Crystals of space group P6_3/mmc and their densities of states near the Fermi level: finding the one we needed

Among 10 crystals of space group P6_3/mmc, we looked for a crystal whose density of states near the Fermi level came to 0.781 states/eV per atom, to within 0.020 states/eV per atom, running r2SCAN+D3(BJ) in GPAW 26.7.0 for one candidate at a time. For every candidate the mean atomic mass was on hand from the start, listed in the table below.

```
candidate  mean atomic mass (u)
TiTe2                     101.0
MoN                        55.0
NbS2                       52.3
TiSe2                      68.6
TaSe2                     113.0
BiS2                       91.0
GaS                        50.9
BiI                       167.9
TiS2                       37.3
GeS2                       45.6
```

For crystals of space group P6_3/mmc, earlier results suggested that when the mean atomic mass was higher, the density of states near the Fermi level was mostly higher too. That steered the choice.

Our first calculation was for TiSe2 and gave a density of states near the Fermi level of 0.285 states/eV per atom. It was too low, so we went for a crystal with a higher mean atomic mass. That was TaSe2, at 113.0 u, and it came out at 0.768 states/eV per atom. That result met the target, and we were done after two runs.